I want to find the pressure at which Zr2Hf2SeS7 (Cm) has a minimum direct gap of 0.392 eV, within 0.040 eV. For this, I run r2SCAN calculations in VASP. The set of settings I can compute is fixed to 0, 2, 4 and 8 GPa, and no other setting can be checked.

I begin with a run at 0 GPa and obtain 0.710 eV. 2 GPa is my second choice: the first run sat at one end of the available settings and returned a value that was too high, so the remaining options all lie on one side. The run with 2 GPa gives 0.597 eV. From a straight line through the last two results, I expect the target near 5.6 GPa. At 4 GPa, the nearest setting I can use, the result is 0.482 eV. The value moved toward the target without reaching it, so I continue to 8 GPa. It gives 0.261 eV. The search ends without a match. Neighbouring settings 4 GPa and 8 GPa bracket the target of 0.392 eV, yet both results stay outside the tolerance. I record 4 GPa as the closest, with 0.482 eV, and note that linear interpolation puts the target at about 5.6 GPa.